The density of crystals with the rock-salt structure: finding a suitable crystal

Among 11 crystals with the rock-salt structure, we seek one whose density is 2.6 g/cm³, to within 0.2 g/cm³. Each candidate is calculated in turn with PBEsol+D3(BJ), using VASP.

Each candidate's mean atomic mass is known already, and the table below lists it.

```
candidate	mean atomic mass (u)
KF	29
TaN	97
NiO	37
TlS	118
InTe	121
SnS	75
TiC	30
SnSe	99
PbSb	164
MnS	43
SnTe	123
```

For crystals with the rock-salt structure, earlier results indicate that the density is mostly higher where the mean atomic mass is higher. The choice of candidate is guided accordingly.

1. The search starts at SnTe, whose calculated density is 6.9 g/cm³.
2. Since the value is too high, the next candidate should have a lower mean atomic mass. We choose SnS (75 u), which gives 5.5 g/cm³.
3. As the result is too high, we proceed to NiO, whose mean atomic mass of 37 u is lower. The calculation gives 7.2 g/cm³.
4. For NiO, the value moved away from the target rather than toward it. The mean atomic mass is therefore not the only factor, and the search goes on. Since the value is too high, the next candidate should have a lower mean atomic mass. We choose KF (29 u), which gives 2.7 g/cm³.

This crystal is therefore the one sought, and the search ends here.